**Step by step: choosing the share of As replaced by P for a wanted lattice parameter b in ZnInAsTe (R3m)**

Our goal was a lattice parameter b of 4.302 Å, within 0.004 Å, for ZnInAsTe (R3m). The question was which share of As replaced by P gave this, and we found out by calculation with HISS in the unnamed plane-wave code. We could only run calculations at 0, 33.3, 66.7 and 100 %, so we limited the search to these settings.

Our first run was at 100 %. It gave 4.220 Å. We had started at one end of the range, and the result there was already too low. Because no setting lay further out on that side, the search could only continue in the other direction. The next run used 66.7 % and returned 4.248 Å. Using a linear estimate from the last two runs, we expected the target at about 2 %. The run at 0 %, the nearest available setting, gave 4.303 Å. The value lay within the tolerance, and the search was complete after three runs.